Selecting from crystals that contain palladium on the basis of maximum atomic spin moment

This study searches 9 crystals that contain palladium for a maximum atomic spin moment of 3.909 μB within 0.060 μB. Each candidate is evaluated in turn with LAK as implemented in VASP. All structures had been optimised with PBEsol before the present calculations. Previously computed values of the density of states near the Fermi level are collected for all candidates in the following table.

| candidate | structure | DOS within 0.2 eV of the Fermi level (states/eV per atom) |
|---|---|---|
| Fe2Ni2Pd3Pt | Amm2 | 0.5 |
| MnFeNi3Pd3 | Pmm2 | 0.4 |
| Fe3Pd2Re3 | Amm2 | 0.8 |
| MnCoNi5Pd | Pmm2 | 0.7 |
| FeCoCuPd | Pmmm | 0.5 |
| Fe3Pd | Cmmm | 0.7 |
| CoPd | WC type | 0.9 |
| NiPd | R-3m | 1.0 |
| Co2PdPt | Pmmm | 0.7 |

For crystals that contain palladium, earlier data suggest that the maximum atomic spin moment is mostly smaller where the density of states near the Fermi level is higher, which is used to direct the search. The search starts with NiPd, yielding 0.928 μB. With the value too low, a lower density of states near the Fermi level is sought, and MnFeNi3Pd3 (0.4 states/eV per atom) is selected. It returns 3.897 μB. The target is reproduced within the tolerance, and this crystal is accordingly selected.